The search covers 10 crystals of four elements and seeks an elastic constant C33 of 40 GPa, within 10 GPa, using SevenNet-l3i5+D3(BJ) in SevenNet 0.13.0 for one candidate after another.

Earlier calculations provide the formation energy of every candidate. The table shows these values.

| candidate | formation energy (eV/atom) |
|---|---|
| Sc8AlGaN10 (R-3m) | −1.8290 |
| NaYSn2O6 (P4/mmm) | −2.0886 |
| AlGaIn2S6 (R3) | −0.7604 |
| MgCd3Te2Se2 (P3m1) | −0.5597 |
| LiCd5O3F5 (R3m) | −1.7669 |
| Hf2SiGeO8 (I-4m2) | −2.9591 |
| ScAl2GaN4 (P4mm) | −1.2038 |
| GaIn3Te2Se2 (P3m1) | −0.3470 |
| GaInCu2O4 (P-3m1) | −1.2026 |
| AlSbTeSe2 (R3m) | −0.4061 |

Earlier results for crystals of four elements show that those with a higher formation energy mostly have a lower elastic constant C33. This guides the choice of candidates.

The search starts with LiCd5O3F5, whose elastic constant C33 comes out at 93 GPa. That is too high, so the next candidate has a higher formation energy: ScAl2GaN4, with a formation energy of −1.2038 eV/atom. It gives 372 GPa. The step to ScAl2GaN4 goes the wrong way despite the rule of thumb. The formation energy guides the search only roughly. Since the value lies above the target, the search picks GaIn3Te2Se2, whose formation energy of −0.3470 eV/atom is higher. It gives 27 GPa. A straight line through the last two results reaches the target at a formation energy near −0.3793 eV/atom. Nearest among those left is AlSbTeSe2 (−0.4061 eV/atom), with a result of 45 GPa. With this match, the search concludes after four runs.